At which strain along [100] under uniaxial stress does the transverse strain of Ni2Pt2Si3Ge (Pm) reach -0.473 %, within 0.070 %? We answer this with PBEsol calculations in Quantum ESPRESSO. The choice is limited to -2, -1, +1 and +2 %, the only settings at which runs can be made.

The first run, at +2 %, gives -0.709 %. The value is too low. Since a crystal that is stretched in one direction usually shrinks across it, the next setting to try is -1 %, which gives 0.360 %.

A linear estimate from the last two runs points to about +1.3 %, so we run at +1 %, the closest setting, and get -0.342 %. The target of -0.473 % lies between the results for +1 % and +2 %, yet both miss the tolerance. We therefore report +1 %, the closer one, with -0.342 %. Drawing a line between the two results, we would reach the target near +1.4 %.